Task: find the share of Si replaced by In at which the lattice parameter c of Mo2Si3Ge (Amm2) reaches 8.04 Å, within 0.01 Å. Calculations use SevenNet-0 in SevenNet. Calculations are restricted to the settings 0, 5.56, 8.33 and 16.67 %.

A first run at 5.56 % gives a value of 8.02 Å. The value falls short of the target. To establish which way to go, a run at 16.67 % follows. It gives 8.13 Å.

Fitting a straight line to the last two results puts the target near 7.6 %. A run at 8.33 %, the nearest available setting, yields 8.05 Å. The search ends here, since the result is close enough to the target. Total: three runs.